Biaxial strain in its plane as a control on the band gap of P (single layer)

We sought the biaxial strain in its plane at which the band gap of P (single layer) reached 0.903 eV to within 0.020 eV, using PBE calculations in GPAW 26.7.0. The search was limited to the settings for which runs were possible, namely -1.6, -0.8, 0, +0.8 and +1.6 %.

The search began at -0.8 %, with a result of 0.816 eV. As the value was too low and the direction unclear, we made a second run at -1.6 %. The result was 0.732 eV.

From a straight line through the last two points, the target lay at about +0.03 %. The run at 0 %, the nearest setting, gave 0.895 eV. This was within the tolerance, and the search ended after three runs.

The runs described above are summarised below in chronological order.

```
strain (%)  band gap (eV)
-0.8                0.816
-1.6                0.732
0                   0.895
```